Tuning the strain normal to the plane of Al8AsP7 (R3m) through the biaxial strain in the (0001) plane

At which biaxial strain in the (0001) plane does the strain normal to the plane of Al8AsP7 (R3m) come to −0.8 %, within 0.1 %? This question is answered here with PET-OMAD-S calculations in UPET. Only the settings -1.5, -0.75, +0.75 and +1.5 % were available for the runs.

At +0.75 %, the first calculation gives −0.4 %. Physics gives a clear hint here: a crystal that is stretched in a plane usually gets thinner across it. With the value too high, the next setting to try was +1.5 %, and it produced −0.8 %. This meets the target of −0.8 % within the tolerance, which brought the search to an end.